This search looks for the thickness of a film with (100) faces that brings the surface energy of Ta4WC5 (I4/m) to 2.52 J/m² within 0.02 J/m². All runs use PET-OMAD-S in UPET. Runs are possible only at the following settings: 3.5, 7.1, 10.6 and 14.1 Å.

At 7.1 Å, the first result is 2.21 J/m².
As the value is below the target and the direction is not yet known, a run at 14.1 Å follows. The result is 2.16 J/m².
Since the value moved the wrong way, 3.5 Å is tried next, with a result of 2.51 J/m².
With this result inside the tolerance, no further runs are needed.